Looking through crystals that contain tantalum for the right basal-plane phonon-limited resistivity at 300 K

Among 13 crystals that contain tantalum, we looked for a crystal whose basal-plane phonon-limited resistivity at 300 K came to 39.7 μΩ cm, to within 1.0 μΩ cm, running r2SCAN in the unnamed code for one candidate at a time.

From earlier calculations we already had the Drude plasma energy of each candidate, listed below.

```json
[
  {"candidate": "Ta2Al3Co", "structure": "R-3m", "Drude plasma energy (eV)": 3.386},
  {"candidate": "TaAlC2", "structure": "R-3m", "Drude plasma energy (eV)": 4.604},
  {"candidate": "Ta3Mo2", "structure": "R-3m", "Drude plasma energy (eV)": 5.643},
  {"candidate": "Ta3Nb2", "structure": "I4/mmm", "Drude plasma energy (eV)": 8.508},
  {"candidate": "TaNb2WC2", "structure": "P3m1", "Drude plasma energy (eV)": 4.475},
  {"candidate": "Ta2V", "structure": "I4/mmm", "Drude plasma energy (eV)": 7.118},
  {"candidate": "TaSiSb", "structure": "P4/nmm", "Drude plasma energy (eV)": 2.473},
  {"candidate": "ZrTaCN", "structure": "R3m", "Drude plasma energy (eV)": 6.720},
  {"candidate": "ZrTaGe2", "structure": "P4/mmm", "Drude plasma energy (eV)": 4.425},
  {"candidate": "TaMo2", "structure": "P-3m1", "Drude plasma energy (eV)": 7.404},
  {"candidate": "HfTa2C3", "structure": "P-3m1", "Drude plasma energy (eV)": 6.188},
  {"candidate": "TaAlCo2", "structure": "P4/mmm", "Drude plasma energy (eV)": 5.304},
  {"candidate": "TiTaN", "structure": "P4/nmm", "Drude plasma energy (eV)": 3.679}
]
```

Among crystals that contain tantalum, earlier results showed a higher Drude plasma energy mostly going with a lower basal-plane phonon-limited resistivity at 300 K, and that guided which candidate we picked.

The search began with TaAlC2, at 26.0 μΩ cm. Since the result was below the target, we moved to a lower Drude plasma energy and took Ta2Al3Co (3.386 eV), which gave 44.1 μΩ cm. Going by a straight line through the two latest results, we wanted a Drude plasma energy near 3.682 eV. That pointed to TiTaN, with 3.679 eV, which gave 27.1 μΩ cm. We stopped the search without a match. Going by the rule that guided it and what we had already computed, the Drude plasma energy had to land between 3.386 eV and 3.679 eV to reach 39.7 μΩ cm. No candidate we hadn't tried yet sat in that window. Of everything we ran, Ta2Al3Co came closest, with 44.1 μΩ cm.